The search covers 9 sheets that contain yttrium and seeks an electron affinity of 3.4 eV, within 0.1 eV. The electron affinity of each candidate is calculated separately with PBE+D3(BJ) in VASP. The following table reports the band gap of each candidate from earlier calculations.

```
candidate                     form  band gap (eV)
YBiI6                     2 layers           2.97
YBr3                      3 layers           3.75
YCl3                  single layer           5.00
YScCl6                single layer           4.16
LuYCl6                single layer           5.12
YIO                       2 layers           3.48
Y2Se3                     3 layers           1.70
Y2Te2Se    turned 180°, Te over Te           0.65
GdYBr6                    2 layers           2.28
```

Within sheets that contain yttrium, earlier results link a larger band gap to a smaller value of electron affinity in most cases. The candidates are chosen accordingly.

The first candidate is YIO, with an electron affinity of 2.8 eV. Because the result is too low, GdYBr6 is calculated next. Its band gap of 2.28 eV is smaller, and it yields 5.1 eV. From a linear estimate, the target corresponds to a band gap of about 3.17 eV. The search continues with YBiI6, whose band gap of 2.97 eV is nearest, and obtains 3.5 eV. This is the crystal that was looked for, and the search ends.